The question for this entry: at which biaxial strain in the (0001) plane does the band gap of Sr2TaBiO6 (R-3) reach 3.341 eV, within 0.010 eV? We answer it with HSE06 calculations in VASP 6.6.1. The crystal structures were relaxed beforehand with PBEsol, not with the method used for these values. The setup allows runs at 0, +1, +2 and +3 % and at nothing in between.

At +1 % the result is 3.378 eV. Too high, but one point says nothing about the direction. A second run at 0 % gives 3.450 eV.

We moved in the wrong direction. The next run is at +2 %, on the other side, and gives 3.311 eV. Between the neighbouring settings +1 % and +2 % the result passes through 3.341 eV, but neither run lands within the tolerance. The nearest is +2 % with 3.311 eV. A straight line between the two results puts the crossing at about +1.6 %. No setting is found.